## Choice of biaxial strain in the (001) plane for a required strain normal to the plane in Cu2ZnSnSe4 (I-4)

Task: find the biaxial strain in the (001) plane at which the strain normal to the plane of Cu2ZnSnSe4 (I-4) reaches 1.236 %, within 0.200 %. Calculations use r2SCAN in the unnamed plane-wave code. The run grid is fixed at -2, -1, +1 and +2 %. Points between these settings cannot be run.

At +2 %, the first calculation gives −2.487 %.

It is known that a crystal that is stretched in a plane usually gets thinner across it. The value is too low, so −1 % is the next setting. It gives 1.214 %.

1.214 % at −1 % is close enough to 1.236 %. The search ends after two runs.